At which pressure would the lattice parameter b of AlGa2InO6 (Cm) come to 2.97 Å, within 0.01 Å? This was determined by MACE-MPA-0+D3(BJ) calculations in MACE 0.3.16. Runs were possible only at the following settings: 0, 3, 6, 9 and 12 GPa.

At 0 GPa, the first run gave 3.10 Å. The run left the value too high. As pressure usually shortens the lattice parameters, the setting was moved to 3 GPa, and the result was 3.07 Å. The last two runs, joined by a straight line, pointed to about 13.0 GPa. At 12 GPa, the closest available setting, the result was 2.97 Å. This value was accepted as within the tolerance, which ended the search.